The task is to find, among 8 crystals of two elements, one whose effective hole mass equals 0.649 mₑ within 0.040 mₑ. Calculations with LAK in VASP 6.6.1 are done one candidate at a time. A prior relaxation with r2SCAN+D3(BJ) provided the crystal structures. For each candidate, the band gap has already been calculated. We collect these values here.

| candidate | band gap (eV) |
|---|---|
| MoS2 (R3m) | 1.0 |
| AsI3 (R-3) | 2.4 |
| HgI (I4/mmm) | 1.9 |
| InBr3 (C2/m) | 3.4 |
| YCl3 (C2/m) | 5.2 |
| WS2 (P6_3/mmc) | 1.2 |
| GeBr4 (P-43m) | 2.9 |
| SiP (Cmc2_1) | 1.7 |

Among crystals of two elements, a larger band gap mostly goes with a larger effective hole mass. We use this to guide the search. The search starts with SiP, which gives 0.876 mₑ. The value is too high. A smaller band gap is called for, so WS2 comes next (1.2 eV). The result is 0.639 mₑ. This is the crystal we were looking for.